# Strain along [001] under uniaxial stress as a handle on the volume per atom of NiSi2 (fluorite)

We look for the strain along [001] under uniaxial stress at which NiSi2 (fluorite) has a volume per atom of 13.598 Å³, within 0.006 Å³, using RPBE in Quantum ESPRESSO. We can run the calculations at -2.4, -1.2, 0, +1.2 and +2.4 %, and at no other settings.

We start at 0 % and obtain 13.641 Å³. Our value is too high. It is known that stretching a crystal usually gives it more volume. Following that, we try -1.2 % and obtain 13.619 Å³. A straight line through the last two runs reaches the target at about -2.3 %. The nearest available setting is -2.4 %, which gives 13.599 Å³. The result lies within the tolerance, and the search is done after three runs.